Screening crystals of space group P-4m2 for a target volume per atom

The question here is which of 11 crystals of space group P-4m2 has a volume per atom of 33.66 Å³, to within 0.80 Å³. I calculated the volume per atom of the candidates one after another with r2SCAN, using the unnamed code. The following table lists the mean atomic mass, already known for every candidate.

| candidate | mean atomic mass (u) |
|---|---|
| Ga3InN4 | 48 |
| In4Sb3As | 112 |
| Ga3InP4 | 56 |
| Ti2CuP3 | 42 |
| Cd2TeSe | 108 |
| Ga4AsP3 | 56 |
| ZrSnO4 | 46 |
| B2BiSb | 88 |
| Ga3InAs4 | 78 |
| Ga2PN | 46 |
| Ga3AlN4 | 37 |

Within crystals of space group P-4m2, earlier calculations show that the volume per atom mostly rises together with the mean atomic mass, such that a higher mean atomic mass means a larger volume per atom. The search followed this trend.

My first calculation was for Cd2TeSe, giving 32.02 Å³. That is too low. Moving to a higher mean atomic mass, I calculated In4Sb3As, whose mean atomic mass is 112 u, and found 33.51 Å³. This matches the target of 33.66 Å³ within the tolerance, so the search ended here after two runs.